The aim is to find the biaxial strain in its plane at which the film height of SnBiSbTe4 (single layer) reaches 11.330 Å, to within 0.040 Å. This is determined from calculations with MACE-MPA-0 in MACE. The settings open to calculation are limited to -3, -1.5, 0, +1.5 and +3 %.

The first run, at 0 %, gives 11.149 Å. The value is below the target. One run alone does not indicate the direction, so a second is made at +1.5 %, giving 10.942 Å. On a linear estimate from the two latest runs, the target lies near -1.3 %. The nearest setting is -1.5 %, giving 11.349 Å. That is close enough to the target of 11.330 Å, and the search stops after three runs.

The runs discussed, in the order in which they were done:

| strain (%) | height (Å) |
|---|---|
| 0 | 11.149 |
| 1.5 | 10.942 |
| -1.5 | 11.349 |